The aim was to find, among 11 crystals of space group I-4m2, one whose minimum direct gap is 2.9 eV to within 0.1 eV, calculating candidates one after another with HSE06 in VASP. The crystal structures had been relaxed beforehand with PBEsol. The mean atomic mass, already known for every candidate, is listed below.

| candidate | mean atomic mass (u) |
|---|---|
| Ti2CO2 | 27.9 |
| Hf2TiSiO8 | 46.7 |
| Pb5TeS4 | 129.2 |
| ZnCd2Te3 | 112.2 |
| Be4CdS5 | 30.9 |
| AlIn2Sb2P | 88.5 |
| Al5As3P2 | 42.2 |
| MgScTe2I | 90.3 |
| Hg7Se2S5 | 123.0 |
| HfTiSi2O8 | 34.2 |
| Mg5SeS4 | 32.9 |

In earlier results for crystals of space group I-4m2, the minimum direct gap was mostly smaller where the mean atomic mass was higher. The search uses this as a guide.

Starting with Hg7Se2S5, we obtain 0.2 eV. The result is under the target, so the next choice was Hf2TiSiO8, with its lower mean atomic mass of 46.7 u. It gives 5.6 eV. Joining the last two results by a straight line suggests a mean atomic mass of roughly 84.8 u. The closest remaining candidate is AlIn2Sb2P, at 88.5 u, which yields 1.0 eV. Taken together, the results so far and the rule guiding the search place the wanted crystal at a mean atomic mass between 46.7 u and 88.5 u, but none of the remaining untried candidates falls in that range. The closest result was that of AlIn2Sb2P, at 1.0 eV, so the search ends here after three runs without a match.